## Pressure as a route to a target mean nearest-neighbour distance in SiSnPb4 (P3m1)

Calculations with PBE in VASP 6.6.1 are used to find the pressure at which SiSnPb4 (P3m1) has a mean nearest-neighbour distance of 2.8237 Å. A deviation of up to 0.0050 Å is accepted. The search is limited to the settings 0, 1.5, 3 and 4.5 GPa, since runs are possible there and nowhere else.

The first setting is 3 GPa, and it gives 2.7895 Å. So far the result is too low. It is known that pressure usually brings the atoms closer together. This points to 1.5 GPa as the next setting, which gives 2.8212 Å. This result is close enough to the target, so no further run is needed.